# Tuning the strain normal to the plane of CoN (zinc blende) by varying the biaxial strain in the (110) plane

A value of the biaxial strain in the (110) plane is looked for at which the strain normal to the plane of CoN (zinc blende) lies within 0.30 % of −1.38 %. The calculations are done in GPAW with r2SCAN. The choice of settings is limited, since a run can be set up only at -2, -1, +1 and +2 %.

The search is started at +2 %, where −2.54 % is obtained. A value that is too low has been obtained. As a crystal that is stretched in a plane usually gets thinner across it, the next run is made at −1 %. This run yields 1.40 %. By a linear estimate through the last two points, about +1.1 % would be needed. The run is therefore made at +1 %, the nearest available setting, and gives −1.33 %. The target is therefore met within the tolerance, and the search ends here after three runs.

For reference, every run made so far is given below, in order.

| strain (%) | normal strain (%) |
|---|---|
| 2 | −2.54 |
| −1 | 1.40 |
| 1 | −1.33 |